# W3MoSe4S4 (Cm): mean nearest-neighbour distance against biaxial strain in the (100) plane

At what biaxial strain in the (100) plane does the mean nearest-neighbour distance of W3MoSe4S4 (Cm) reach 2.4472 Å, within 0.0008 Å? To be settled by SevenNet-l3i5+D3(BJ) calculations in SevenNet 0.13.0. Only -1.6, -0.8, 0, +0.8 and +1.6 % can be run, and nothing else is available.

The first calculation, at 0 %, comes out at 2.4514 Å. As the value is too high and stretching a crystal usually moves its atoms apart, the search moves to −1.6 %. This gives 2.4425 Å.

From a linear estimate the target lies at about −0.76 %. The run at −0.8 %, as near as is available, gives 2.4470 Å. Inside the tolerance, so search finished. Total: three runs.